Calculations with PET-OMat-S in UPET 0.3.1 were run for In4SbAsP2 (Pmm2) to find the share of In replaced by Al giving a formation energy of -0.21 eV/atom, within 0.01 eV/atom. Only the settings 0, 25, 50, 75 and 100 % were accessible to the calculations.

At 25 %, the first calculation gave -0.23 eV/atom. The value was below the target. Since a single run gave no direction, we tried 50 % next, which gave -0.29 eV/atom. Because the last step went the wrong way, we ran the calculation at 0 % on the other side and obtained -0.17 eV/atom. The search ended without a match. Between 0 % and 25 %, which are neighbours among the available settings, the result crossed -0.21 eV/atom, yet neither value was close enough. Of the two, 25 % was closer with -0.23 eV/atom. Interpolating linearly gave an estimate of about 17 %.

For reference, the runs described above are given below in the order in which they were performed.

```
share replaced (%)  formation energy (eV/atom)
25                                       -0.23
50                                       -0.29
0                                        -0.17
```